The question is at which share of Fe replaced by Rh the lattice parameter a of MnFe2Si (Heusler) reaches 5.674 Å, within 0.030 Å. Calculations with PBEsol in the unnamed plane-wave code are used to answer it. It should be recorded that runs were possible at 0, 12.5, 50 and 87.5 % and at no other settings.

The series began at 50 %, with a result of 5.729 Å.

The value exceeds the target, and one run alone does not indicate the direction. A second run at 12.5 % gave 5.573 Å.

No available setting gives a result within the tolerance. The two settings on either side of the target of 5.674 Å are 12.5 % and 50 %, and the closer of them is 50 %, which gave 5.729 Å. Linear interpolation between their results indicates a setting of about 37 %.